At which biaxial strain in the (001) plane does the density of Ge2SnO6 (C2) come to 4.549 g/cm³? We accept results within 0.020 g/cm³. The calculations use r2SCAN in VASP. The runs are limited to -2.4, -1.2, 0, +1.2 and +2.4 %.

The first run is at -1.2 %. It gives 4.599 g/cm³.

It is known that stretching a crystal usually lowers its density. The current value is too high, so the next setting was +1.2 %. This run gave 4.437 g/cm³.

Fitting a straight line to the last two runs, we expect the target at about -0.5 %. We run at 0 %, as close as we can get. The result is 4.520 g/cm³.

The settings -1.2 % and 0 % are neighbours. The target of 4.549 g/cm³ lies between their results. Neither result is within the tolerance. The closest one is 0 %, with 4.520 g/cm³. A straight line between the two results reaches the target at about -0.4 %.